## Finding the biaxial strain in the (0001) plane that sets the band gap of Mg2GeSnO6 (R3)

Goal: the biaxial strain in the (0001) plane where Mg2GeSnO6 (R3)'s band gap comes to 2.835 eV, within 0.020 eV. Calculations are done with PBE in CP2K. We can run the calculation at -0.5, 0, +0.5 and +1 % only.

The calculation at 0 % comes first. It gives 2.864 eV. Too high. One point cannot show the direction. We try -0.5 % and get 2.936 eV. The last step made things worse. So the next setting is +0.5 %, on the opposite side. There we get 2.783 eV. The search ends without a match. 2.835 eV falls between the results of the neighbouring settings 0 % and +0.5 %, but neither is within the tolerance. The closest is 0 %, at 2.864 eV. Interpolating in a straight line gives about +0.18 %.